Problem: at which strain along [001] under uniaxial stress does the Young's modulus of SiC (zinc blende) reach 441.44 GPa, to within 0.60 GPa? We answer this with PBEsol calculations in Quantum ESPRESSO. Keep in mind that calculations are available only at -1, 0, +1 and +2 %, so the answer has to be one of these settings.

We start at 0 % and obtain 438.36 GPa. The value is below the target. With only one point we cannot yet tell the direction, so we try +2 %, which gives 430.11 GPa. A linear estimate from the last two points puts the target near -0.7 %. We take the closest setting, -1 %, and obtain 441.52 GPa. This is within the tolerance, so the search stops here.